# Search among crystals that contain vanadium for a wanted formation energy

Of 11 crystals that contain vanadium, which reaches a formation energy of −2.91 eV/atom (tolerance 0.10 eV/atom)? Each candidate is calculated in turn with PBEsol in SIESTA.

Each candidate's mean atomic mass is already available:

```
candidate             mean atomic mass (u)
VW3CN3 (P3m1)                        82.06
VO2 (Pnma)                           27.65
Hf2VN3 (P2/m)                        74.99
VCoSi (half-Heusler)                 45.99
VPtTe4 (P2/m)                       126.07
ZrVC2 (P4/mmm)                       41.55
V2In (I4/mmm)                        72.23
VO2 (I4_1/amd)                       27.65
Ca2TiVO6 (P4/mmm)                    27.50
V3Co2RuSi3 (Imm2)                    50.67
TiVO4 (P-42_1m)                      27.13
```

Guide for the search: in crystals that contain vanadium, earlier results pair a higher mean atomic mass mostly with a higher formation energy. First run on VO2 (I4_1/amd): −2.50 eV/atom. Since the value is above the target, TiVO4 follows, with its lower mean atomic mass of 27.13 u. It gives −2.88 eV/atom. The target was −2.91 eV/atom, and this crystal meets it. Search stopped after two runs.